Determination of the biaxial strain in the (100) plane that sets the band gap of HfPtS4 (P2/m)

Question: at which biaxial strain in the (100) plane does the band gap of HfPtS4 (P2/m) reach 1.30 eV, within 0.02 eV? Calculations with HSE06@PBE in GPAW are used to answer it. All calculations start from structures relaxed earlier with rev-vdW-DF2. Only the settings -3.6, -2.4, -1.2 and 0 % are accessible to the calculations.

A first calculation at 0 % gives 1.34 eV. The first run used the outermost setting and gave a value that is too high. Only settings on one side remain, so the next run uses −1.2 %. It gives 1.30 eV. This is within the tolerance of the target, and the search stops after two runs.